**Locating the wanted mean nearest-neighbour distance among crystals that contain titanium**

The search covers 12 crystals that contain titanium and looks for a mean nearest-neighbour distance of 2.9268 Å within 0.0300 Å. Each candidate is calculated in turn with PBE in the unnamed code. Each candidate is listed with its known mean atomic mass:

```
candidate   structure  mean atomic mass (u)
TiMo2N3         P-6m2                    47
TiPtRu3Si5       P4mm                    69
BaTiO3           P4mm                    47
MgTiTlAg        F-43m                    96
TiAg           P4/nmm                    78
Ti2NiRuSi2     P2_1/m                    52
TiNi2MoSi4       P2/m                    47
TiTaN2           Pmm2                    64
ZrTi2Mo3N6       P3m1                    47
HfTi3O8         P-4m2                    38
TiSi3O8          P2/m                    22
Ba2TiPbO6        P4mm                    63
```

For crystals that contain titanium, the mean nearest-neighbour distance is mostly larger where the mean atomic mass is higher, according to earlier results. The next candidate is chosen on this basis.

Run 1: TiNi2MoSi4, giving 2.4145 Å.

Next, with a higher mean atomic mass: TiAg (78 u), giving 2.7975 Å.

Linear estimate: mean atomic mass of about 88 u. Nearest remaining candidate: MgTiTlAg (96 u), giving 2.9456 Å.

This is the crystal being looked for. The search ends after three runs.